A target bulk modulus among crystals that contain copper

This section searches 12 crystals that contain copper for one with a bulk modulus of 40.62 GPa, to within 4.00 GPa. Candidates are calculated one at a time with SevenNet-0 in SevenNet 0.13.0. Earlier calculations give the volume per atom for each candidate, as shown in the following table.

```
candidate,volume per atom (Å³)
TlCu2BSe4 (I-4),21.71
InNiCuSb (P2_1),17.78
Ti2Cu3Ag (P3m1),14.84
Al2CuAg (Cm),15.18
Cu2HgSiTe3S (Cm),26.46
AlInCu2O4 (P-3m1),12.16
Cu3Ag3Au2Sn4 (P2/m),19.27
CoCuW8Si2 (P422),14.49
InNiCuAg (Pmmm),15.27
CoCu5S8 (R-3m),16.38
In2CuAu3 (P4mm),18.69
TiNbCu2 (P4mm),14.70
```

Earlier results suggest a useful rule for crystals that contain copper: where the volume per atom is larger, the bulk modulus is mostly lower. The search followed this rule in choosing candidates.

The search begins with AlInCu2O4, for which the calculation gives 138.54 GPa. As this is above the target, the next candidate is InNiCuSb, whose volume per atom of 17.78 Å³ is larger. Its calculation yields 88.65 GPa. The last two results define a straight line that reaches the target at a volume per atom of about 23.19 Å³. Of the candidates not yet calculated, TlCu2BSe4 (21.71 Å³) is closest, and its result is 59.04 GPa. With the result too high, Cu2HgSiTe3S is chosen next for its larger volume per atom of 26.46 Å³. It gives 40.94 GPa. Since this lies within the tolerance, the crystal in question is the one sought, and the search stops after four runs.